Among 12 crystals that contain palladium, one with a volume per atom of 10.881 Å³ (tolerance 0.300 Å³) is sought. Candidates are calculated one by one using WC in Quantum ESPRESSO. Candidates and their known mean atomic masses:

| candidate | structure | mean atomic mass (u) |
|---|---|---|
| In2AuPd2 | P3m1 | 128 |
| AuPd3 | Cu3Au type | 129 |
| CoNiPdRu | Pmmm | 81 |
| PdIrGe | P4/nmm | 124 |
| CoPdO2 | R-3m | 49 |
| CuPdO2 | R-3m | 50 |
| PdCu3N | Pm-3m | 62 |
| PdMoGe | P4/nmm | 92 |
| TaPd3 | Cu3Au type | 125 |
| AuPd | P4/mmm | 152 |
| LaPd5 | P6/mmm | 112 |
| Au3Pd5 | I4/mmm | 140 |

Among crystals that contain palladium, a higher mean atomic mass has mostly gone with a larger volume per atom in earlier results, and the search uses this to choose the next candidate. First candidate: CoPdO2. Calculated volume per atom: 10.152 Å³. Since the result is below target, PdCu3N is chosen for its higher mean atomic mass of 62 u. It gives 11.207 Å³. Fitting a straight line to the last two results gives a mean atomic mass near 58 u. CuPdO2, with 50 u, is closest among those left and returns 10.985 Å³. The search ends here with this crystal. Total: three runs.